Which of 11 crystals that contain nickel has a Debye temperature of 573.3 K, within 10.0 K? We calculate the Debye temperature one candidate at a time with PET-OMat-S in UPET.

For each candidate we already know the mean atomic mass, as listed below.

| candidate | structure | mean atomic mass (u) |
|---|---|---|
| CoNi2Cu2 | R-3m | 60.7 |
| Co3Ni3W2 | Amm2 | 90.1 |
| CoNiPt2 | R-3m | 126.9 |
| CoNiMo6 | Pm-3 | 86.7 |
| Ni3Sn2BiSb | Cm | 106.3 |
| NiPd2IrGe2 | P-4m2 | 101.5 |
| SrNiSi2O6 | C2/c | 29.8 |
| CoNiB2 | I-4m2 | 34.8 |
| Co5Ni4Ag | P3m1 | 63.7 |
| NbAlNiCu | P4mm | 60.5 |
| VNiSi | P-62m | 45.9 |

The choice of candidates follows earlier results for crystals that contain nickel, in which those with a higher mean atomic mass mostly show a lower Debye temperature.

We begin with Co5Ni4Ag and obtain a Debye temperature of 418.8 K.

The result is too low. Next comes SrNiSi2O6, whose mean atomic mass is lower at 29.8 u, and it yields 566.3 K.

This crystal matches the target of 573.3 K, and the search ends.